The task is to find, among 15 crystals that contain silicon, one whose volume per atom equals 9.7 Å³ within 0.4 Å³. Each candidate is calculated in turn with SevenNet at the SevenNet-0 level.

The mean atomic mass of each candidate is already known and is listed below.

\begin{tabular}{lr}
\hline
candidate & mean atomic mass (u) \\
\hline
NbSi2 (P6\_422) & 50 \\
CoNiSi4 (Fd-3m) & 38 \\
Si3Ge8Sn3 (Cm) & 73 \\
Si3Sn2C5 (P3m1) & 38 \\
Si5GeC6 (P3m1) & 24 \\
TiSi3O8 (P3m1) & 22 \\
Sc2AlInSi4O14 (C2) & 26 \\
ZrNiRuSi2 (I-4m2) & 61 \\
Si3N4 (I-43d) & 20 \\
HfSi4C5 (I-4) & 35 \\
Ti3SiO8 (R-3) & 25 \\
Ge2SiN4 (Cc) & 33 \\
CaIrSi3 (I4mm) & 63 \\
CoNi2IrSi8 (Cm) & 49 \\
K2Si2Pb2O7 (P-3) & 51 \\
\hline
\end{tabular}

The choice is guided by earlier results for crystals that contain silicon, in which the volume per atom is mostly larger where the mean atomic mass is higher.

A first calculation is made for Si3Ge8Sn3, giving 25.3 Å³.

Too high a value calls for a lower mean atomic mass, and Si3N4, with 20 u, is calculated next, yielding 9.7 Å³.

This is the crystal that was sought, and the search ends after two runs.